We search 14 crystals of four elements for one with a volume per atom of 26.5 Å³, within 0.6 Å³. Each candidate is calculated in turn with PET-OMAD-S in UPET.

The known mean atomic mass of each candidate is given in the following table.

```
candidate,structure,mean atomic mass (u)
GeSb2Te2Se2,R-3m,104.2
Al3GaAs2N2,R3m,41.1
CaSiBN,P4/nmm,23.2
TaVSiGe,Pmmm,83.2
HfTa2Nb2C5,P-1,78.6
Si4GeSn2C,Cm,54.3
Sc2Al3GaN6,Cm,27.1
Li2La2Ti3O10,I4/mmm,35.0
Lu2ScAlO6,R-3,51.8
ZnAlGaO4,Imma,32.3
InBSbP,R3m,69.6
Mg3ZnSi2O8,R-3m,23.0
TaNbMo2As8,Cm,88.8
Al2Ga2Sb3N,P-4m2,71.6
```

The choice is guided by a trend seen in earlier results for crystals of four elements: a higher mean atomic mass mostly means a larger volume per atom.

1. We start with CaSiBN, which gives 12.5 Å³.
2. We need a higher value, so we choose TaNbMo2As8 with its higher mean atomic mass of 88.8 u. It gives 17.1 Å³.
3. That falls short. A crystal with a higher mean atomic mass is next, namely GeSb2Te2Se2 at 104.2 u, giving 26.3 Å³.

This is the crystal we were after, which ends the search after three runs.